**Finding the strain along [11-20] under uniaxial stress that gives HfTe2 (CdI2 type) a chosen uniaxial stress**

The goal here is to find the strain along [11-20] under uniaxial stress at which HfTe2 (CdI2 type) has a uniaxial stress of −0.54 GPa, within 0.10 GPa. We answer this with rev-vdW-DF2, using VASP. The runs can only be made at the following settings: -1.6, -0.8, +0.8 and +1.6 %.

At +0.8 %, the first run gives a value of 0.54 GPa. To correct a value that is too high, we use the fact that more stretching needs more tensile stress. This leads to −1.6 %, and the run gives −1.11 GPa. Following a straight line through the last two points, the target should lie near −0.77 %. So the next run is at −0.8 %, the closest setting, and gives −0.55 GPa. That is close enough to −0.54 GPa, and no further runs are needed.

The table below lists all the runs described above, in the order in which they were carried out.

```
strain (%),uniaxial stress (GPa)
0.8,0.54
-1.6,-1.11
-0.8,-0.55
```